# Finding the right pressure for a chosen lattice parameter a in Ni2AsBr (P-6m2)

The goal is a lattice parameter a of 3.5188 Å for Ni2AsBr (P-6m2), give or take 0.0020 Å. The question is what pressure gets there. We use PBEsol calculations in the unnamed plane-wave code to find out. Runs were possible at a fixed set of settings only. These were 0, 5, 10 and 15 GPa.

The first run is at 15 GPa. It gives 3.5040 Å. The search tries 10 GPa next and gets 3.5124 Å. The reason for this choice is simple. The value was too low, and pressure usually shortens the lattice parameters. A straight line through the last two runs hits the target at about 6.2 GPa. The nearest available setting is 5 GPa. It gives 3.5188 Å. This is close enough to the target of 3.5188 Å. The search stops after three runs.